**Selecting from crystals that contain zinc by minimum direct gap**

We searched 12 crystals that contain zinc for one with a minimum direct gap of 1.136 eV, to within 0.070 eV. Candidates were calculated one after the other with PBE in Quantum ESPRESSO 7.5. The mean atomic mass of every candidate is known in advance and is listed below.

| candidate | mean atomic mass (u) |
|---|---|
| ZnSnTeSe (R3m) | 98 |
| Zn2P2O7 (C2/m) | 28 |
| MgZn3Se4 (P3m1) | 67 |
| ZnRh2O4 (spinel) | 48 |
| ZnS (P6_422) | 49 |
| Mg3Zn2O5 (R-3m) | 28 |
| MgZn4Se5 (R3m) | 68 |
| Mg2ZnCdO4 (P4mm) | 36 |
| ScZnGaO4 (R3m) | 35 |
| MgZnIn4O8 (F-43m) | 48 |
| MgZn2CdSe4 (P-42m) | 73 |
| MgZnCd2O4 (Pm) | 47 |

For crystals that contain zinc, earlier results indicate that the minimum direct gap is mostly smaller where the mean atomic mass is higher. The choice of candidates follows this trend.

1. We started with MgZn3Se4, which gives 1.349 eV.
2. The value lies above the target. A crystal with a higher mean atomic mass is therefore next: MgZn4Se5, whose mean atomic mass is 68 u. It gives 1.278 eV.
3. Since the result is too high, we moved to a higher mean atomic mass and calculated MgZn2CdSe4 (73 u), obtaining 1.225 eV.
4. Too high a value calls for a higher mean atomic mass. The next candidate is ZnSnTeSe, at 98 u, and it gives 0.258 eV.

The search did not yield a suitable crystal for the target of 1.136 eV. Based on the values obtained and the rule used to choose candidates, such a crystal should have a mean atomic mass between 73 u and 98 u. There is no untried candidate in this range. The nearest value was that of MgZn2CdSe4, 1.225 eV.